We want to find the shear strain between [1-100] and [0001] at which the mean nearest-neighbour distance of ZrHf2MoN4 (P3m1) reaches 2.206 Å, within 0.001 Å. To answer this, we run calculations with PBEsol in VASP. Only the settings 0, +1.2, +2.4 and +3.6 % are open to us for calculations.

At 0 %, our first run yields 2.234 Å. I start at one end of the range, and the result is too high. This leaves settings on one side only. With +1.2 %, the value becomes 2.224 Å. A straight line through the last two runs reaches the target at about +3.4 %. The nearest available setting is +3.6 %, which gives 2.206 Å. This lies within the tolerance of the target, so the search ends after three runs.